The target is a formation energy of -0.47 eV/atom, within 0.10 eV/atom, among 13 crystals of space group I4mm. We evaluate the candidates singly with PBE in VASP 6.6.1.

Previous calculations supply the mean nearest-neighbour distance for each candidate, listed here.

```
candidate   mean nearest-neighbour distance (Å)
TaSbSe5                                    2.51
ScGaInAs3                                  2.68
VMoO5                                      1.82
CoNiPd                                     2.51
Rb2TaNbO6                                  2.11
YInPdO4                                    2.14
Ti2Cu3RuW2                                 2.59
TiAlCu                                     2.62
TiCuPbO4                                   2.04
Fe2Co2Ni3                                  2.49
TiWO5                                      1.86
Ta2NbSiC2                                  2.27
Nb3RuCN2                                   2.15
```

The choice follows a trend in earlier results for crystals of space group I4mm: a larger mean nearest-neighbour distance usually comes with a higher formation energy.

The first candidate is VMoO5, and its formation energy comes out as -2.05 eV/atom. The result falls short of the target. We therefore pick Ta2NbSiC2, whose mean nearest-neighbour distance is larger at 2.27 Å, and obtain -0.35 eV/atom. From a linear estimate, the target lies at a mean nearest-neighbour distance of about 2.24 Å. Among the candidates left, Nb3RuCN2 is closest with 2.15 Å, giving -0.47 eV/atom. With this result the search finds its crystal and stops after three runs.